In this exercise, the bulk modulus of 16 crystals that contain magnesium is calculated candidate by candidate with SevenNet-0 in SevenNet, until one is found at 83.7 GPa within 5.0 GPa. We begin from the values of mean nearest-neighbour distance found in earlier calculations, which are given for each candidate in the table.

| candidate | structure | mean nearest-neighbour distance (Å) |
|---|---|---|
| MgCoO3 | R-3 | 1.8901 |
| MgCd2Cu3P4 | P-42m | 2.4459 |
| MgPdO2 | Pmna | 2.0296 |
| Ba2Ca2Li3MgZn4 | Pm | 3.0142 |
| Mg6ZnSe7 | R-3m | 2.7415 |
| MgGeAs2 | I-42d | 2.5139 |
| MgGeO3 | Pnma | 1.9486 |
| Mg2Ti3GaO8 | R-3m | 2.0049 |
| MgZn3Cd2O6 | R3 | 2.0285 |
| MgFeGe | P-62m | 2.5415 |
| MgCdS2 | P-4m2 | 2.4956 |
| Mg2Zn2CdO5 | Cm | 2.0168 |
| Mg5Cd2O7 | I4/mmm | 2.1192 |
| MgZnSn2As4 | Aem2 | 2.5420 |
| CaMg2CdTe4 | Cm | 2.8521 |
| MgTiO3 | C2/m | 1.8710 |

For crystals that contain magnesium, earlier results indicate that the bulk modulus is mostly lower where the mean nearest-neighbour distance is larger. The choice of candidate is guided accordingly.

The first candidate is MgGeAs2. Its bulk modulus comes out as 48.8 GPa. As the result is too low, we proceed to MgCd2Cu3P4, whose mean nearest-neighbour distance of 2.4459 Å is smaller. The calculation gives 79.7 GPa. This crystal is therefore the one sought, and the search ends here.